Among 11 crystals that contain sulfur, which one has a minimum direct gap equal to 1.93 eV, to within 0.08 eV? We answer this by calculating the minimum direct gap of candidates in turn, using r2SCAN in GPAW 26.7.0.

The following table lists the formation energy of the candidates, as found in earlier calculations.

```
candidate	formation energy (eV/atom)
MgCd4S5 (I-4)	-0.99
Ca4Te3S (Pm-3m)	-1.97
MgZn3Se2S2 (Cmm2)	-1.07
BaAg2S2 (I4/mmm)	-1.03
HgPbS2 (I4/mcm)	-0.32
Ge2Bi2Te4S (Cm)	-0.10
Sn2TeS3 (C2)	-0.36
ZnCd5SeS5 (Cm)	-0.83
GaIn3Te2S2 (F222)	-0.39
Cd2HgSeS2 (Imm2)	-0.62
Mg3Zn3SeS5 (P3m1)	-1.30
```

We are guided by earlier results for crystals that contain sulfur: within this group, a higher formation energy mostly goes with a smaller minimum direct gap. We begin with ZnCd5SeS5, and its minimum direct gap is found to be 1.50 eV. That is too low, so we turn to a crystal with a lower formation energy: MgZn3Se2S2, whose formation energy is -1.07 eV/atom. It gives 2.40 eV. A linear estimate from the last two results points to a formation energy of roughly -0.94 eV/atom. Among those not yet tried, MgCd4S5 lies nearest with -0.99 eV/atom, and we obtain 1.96 eV. That matches the target of 1.93 eV, so this crystal is the one sought.